**Looking through crystals of the NiAs type that contain tin for a crystal with a given minimum optical phonon frequency**

Among 9 crystals of the NiAs type that contain tin, we look for a minimum optical phonon frequency of 66 cm⁻¹, give or take 3 cm⁻¹. The candidates are calculated one after another using PBE in the unnamed plane-wave code.

The table below lists the mean nearest-neighbour distance for every candidate, taken from earlier calculations.

| candidate | mean nearest-neighbour distance (Å) |
|---|---|
| InSn | 3.11 |
| AuSn | 2.87 |
| RhSn | 2.70 |
| CuSn | 2.63 |
| AlSn | 2.86 |
| GaSn | 2.94 |
| PtSn | 2.77 |
| CoSn | 2.55 |
| SnPb | 3.22 |

In earlier results for crystals of the NiAs type that contain tin, mean nearest-neighbour distance and minimum optical phonon frequency mostly move in opposite directions: a larger mean nearest-neighbour distance tends to mean a lower minimum optical phonon frequency.

First up is PtSn. Its minimum optical phonon frequency is 70 cm⁻¹. Since the result is above the target, we pick a crystal with a larger mean nearest-neighbour distance, namely AlSn (2.86 Å). It gives 87 cm⁻¹. This time the rule of thumb fails: AlSn takes us further from the target, which shows that the mean nearest-neighbour distance alone does not decide the outcome. We continue. With the result above the target, the next choice is GaSn, which has a larger mean nearest-neighbour distance of 2.94 Å. Its result is 83 cm⁻¹. That is too high, so the next candidate should have a larger mean nearest-neighbour distance: InSn, with 3.11 Å. It gives 66 cm⁻¹. That matches the target of 66 cm⁻¹, so this is the crystal we were looking for, found after four runs.